Finding the biaxial strain in the (0001) plane at which SrHfO3 (R-3) reaches a chosen birefringence

Here I looked for the biaxial strain in the (0001) plane that gives SrHfO3 (R-3) a birefringence of -0.0852, allowing a deviation of 0.0020. All runs used PBEsol in the unnamed plane-wave code. Since the calculations can only be done at -1, 0, +1 and +2 %, the question really comes down to which of these settings gets closest.

A first run at 0 % gives -0.0983. The value is too low, but a single run cannot show which way the setting should change. A second run at +2 % gives -0.1196.

The last two points, joined by a straight line, hit the target at about -1.2 %. The nearest setting to that is -1 %, which comes out at -0.0866. That is within the tolerance, so the search stops here.

Below are all the runs described above, listed in the order I made them.

| strain (%) | birefringence, extraordinary less ordinary index |
|---|---|
| 0 | -0.0983 |
| 2 | -0.1196 |
| -1 | -0.0866 |